For GaInO3 (P6_3/mmc), the question was at which pressure its lattice parameter a would equal 3.354 Å, to within 0.002 Å. Runs with PET-OMat-S in UPET were made to answer it. Runs could be performed only at 0, 1.5, 3 and 6 GPa.

The first run, at 0 GPa, gave 3.371 Å. At this stage the result was too high. It is known that pressure usually shortens the lattice parameters, so the search moved to 3 GPa. There the value was 3.353 Å. The result lay within the tolerance of the target, so the search for 3.354 Å was complete after two runs.